We have 10 crystals of four elements and want the one with a band gap of 0.57 eV, allowing 0.06 eV. The band gap is calculated with LDA in VASP for one candidate at a time. The structures used here come from an earlier relaxation with r2SCAN.

Each candidate comes with a known mean atomic mass, shown in this table.

```
candidate,structure,mean atomic mass (u)
Zn4SiPb3As8,C2,94
FeCoNi4Pt3,Cm,104
TiAlCoCu,Pmm2,49
LaLuGa2O6,I-42m,55
Al3InBAs5,R3m,58
Ba2TaInO6,P4/mmm,67
Mg2Zn3CdO6,Cm,38
CdSn2Pb3S6,Cmmm,97
Mg2GeSnP4,I-4,45
BaSrP2O6,Cm,38
```

For crystals of four elements, a higher mean atomic mass mostly goes with a smaller band gap, according to earlier results. This helps us decide which candidate to try.

For CdSn2Pb3S6, our first candidate, the calculation gives 0.00 eV. The result is below the target. We therefore pick a crystal with a lower mean atomic mass, Zn4SiPb3As8 (94 u), and get 0.00 eV. Too low. Next is Ba2TaInO6, whose mean atomic mass is lower, at 67 u. Its result is 0.56 eV. That meets the target of 0.57 eV within the tolerance, so this is the crystal we wanted.